Among 13 crystals that contain magnesium, I looked for one with a volume per atom of 11.9 Å³ (within 0.7 Å³), calculating the candidates one after another with PBEsol+D3(BJ) in VASP.

Each candidate comes with a known mean atomic mass, listed here.

| candidate | mean atomic mass (u) |
|---|---|
| MgH2 (fluorite) | 8.77 |
| MgB2 (cubic Laves) | 15.31 |
| MgZn2O3 (P-3m1) | 33.84 |
| SrMg3 (Cu3Au type) | 40.13 |
| Mg3Te (I4/mmm) | 50.13 |
| MgB (CsCl type) | 17.56 |
| MgS (wurtzite) | 28.18 |
| Mg3Sb2 (P-3m1) | 63.29 |
| KMgF3 (cubic perovskite) | 24.08 |
| MgS (rock salt) | 28.18 |
| MgAl2C2 (P-3m1) | 20.46 |
| MgS (zinc blende) | 28.18 |
| MgSe (zinc blende) | 51.64 |

In earlier results for crystals that contain magnesium, those with a higher mean atomic mass have mostly had a larger volume per atom as well, and this guides the choice here. The search begins with MgS (zinc blende), for which the volume per atom is 21.9 Å³. As the result lies above the target, the search continues with MgH2, where the mean atomic mass is lower at 8.77 u, and obtains 8.5 Å³. A linear estimate from the last two results points to a mean atomic mass of roughly 13.69 u. The nearest remaining crystal is MgB2 (15.31 u), and its result is 8.5 Å³. The value falls short, so the next choice is KMgF3, whose mean atomic mass of 24.08 u is higher. Its result is 12.3 Å³. This is the one we were after, which ends the search after four runs.